Search over pressure for a wanted minimum direct gap of AlP (zinc blende)

Using VASP with optB86b-vdW, the search determines the pressure at which the minimum direct gap of AlP (zinc blende) equals 3.404 eV, within a tolerance of 0.030 eV. The available settings are 0, 1.5, 3 and 6 GPa, and runs at any other setting are not possible.

Starting at 1.5 GPa, the workflow obtains 3.342 eV. Because the result is too low and one run cannot tell which way to go, 6 GPa is tried as a second setting, giving 3.687 eV. Following a straight line through the previous two runs, the target should lie near 2.3 GPa. The nearest setting that can be used is 3 GPa, and it yields 3.479 eV. The search ends without a setting that satisfies the tolerance. Its best result comes from 1.5 GPa, at 3.342 eV. Since the target of 3.404 eV falls between the values for the adjacent settings 1.5 GPa and 3 GPa, a linear estimate between them puts the matching setting near 2.2 GPa.